Searching iodine-doped crystals that contain selenium for a given maximum gap near the Fermi level

Which of 12 iodine-doped crystals that contain selenium has a maximum gap near the Fermi level of 0.62 eV, within 0.04 eV? Candidates are calculated one at a time, using PBEsol in GPAW. The change in volume per atom of every candidate is known from earlier calculations. It is listed below.

```
candidate	crystal structure	defect	change in volume (%)
LiGaSe2	Pna2_1	I-doped, cell of 32 atoms	2.96
K3BaSe2Cl	P4/mmm	I-doped, cell of 28 atoms	2.14
Ge2SnTe2Se	P3m1	I-doped, cell of 24 atoms	0.91
Cd4TeSeS2	I-42m	I-doped, cell of 32 atoms	1.45
Ge2TeSe	R3m	I-doped, cell of 32 atoms	0.54
BaGa4Se7	Pc	I-doped, cell of 24 atoms	3.87
Zn2TeSe	P3m1	I-doped, cell of 36 atoms	1.50
MnSe	R-3m	I-doped, cell of 28 atoms	0.99
Na3AsSe3	P2_13	I-doped, cell of 28 atoms	2.49
ZnSe	wurtzite	I-doped, cell of 36 atoms	3.10
Ba2GeTe2Se2	P2_1/m	I-doped, cell of 28 atoms	-0.25
Cd2TeSe	R3m	I-doped, cell of 28 atoms	3.25
```

Earlier results for iodine-doped crystals that contain selenium show a trend. Those with a larger change in volume per atom mostly have a larger maximum gap near the Fermi level. This guides the choice.

First up: I-doped Cd4TeSeS2, with a calculated maximum gap near the Fermi level of 0.52 eV.

Too low. I-doped K3BaSe2Cl, with a larger change in volume per atom of 2.14 %, comes next. It yields 1.04 eV.

Linear estimate for the change in volume per atom: about 1.58 %. Nearest remaining candidate: I-doped Zn2TeSe, at 1.50 %. Result: 0.61 eV.

The result matches 0.62 eV. This crystal is the answer.